### Screening of crystals of three elements for effective electron mass

Which of 14 crystals of three elements has an effective electron mass of 0.259 mₑ, within 0.020 mₑ? The effective electron mass is calculated for one candidate at a time with r2SCAN in the unnamed code. Earlier calculations give the following minimum direct gaps for the candidates.

| candidate | minimum direct gap (eV) |
|---|---|
| Mg2GeO4 (P-3m1) | 4.300 |
| HfGeO4 (Pmn2_1) | 2.818 |
| Mg4TeS3 (Pm) | 2.728 |
| ScAgS2 (P3m1) | 2.293 |
| PbZrO3 (P4mm) | 3.077 |
| Al3As2P (P3m1) | 2.751 |
| K2PbO3 (Cmcm) | 1.658 |
| YAl3N4 (Pm-3m) | 2.185 |
| ZnSnO3 (C2/m) | 1.552 |
| HfSiC2 (P6_3mc) | 1.392 |
| Li3PO4 (Pnma) | 6.697 |
| Ga3As2P (Cmc2_1) | 1.292 |
| YGa2N3 (P2_1/m) | 1.562 |
| MgSiN2 (Pna2_1) | 5.178 |

Among crystals of three elements, a larger minimum direct gap has mostly gone with a larger effective electron mass in earlier results. The choice of candidates follows this rule. Starting with ZnSnO3, the result is 0.217 mₑ. Too low, so the search turns to a larger minimum direct gap, choosing K2PbO3 (1.658 eV), which gives 0.491 mₑ. The value is too high. YGa2N3 is calculated next, because its minimum direct gap of 1.562 eV is smaller. The result is 0.259 mₑ. It is thus the crystal sought, found after three runs.